At which strain along [100] under uniaxial stress does the band gap of AlGaIn4N6 (Cm) come to 0.545 eV, give or take 0.005 eV? We answer this with PBEsol runs in Quantum ESPRESSO. The available settings are limited to -3.6, -2.4, -1.2 and 0 %, and the answer must be sought among these.

We started at 0 % and got 0.613 eV. Since the first run already used an extreme setting and its value was too high, the search can only move one way. −2.4 % is next and gives 0.542 eV. This falls within the tolerance of the target, and the search ends after two runs. Interpolated between runs, exactly 0.545 eV would come at roughly −2.30 %.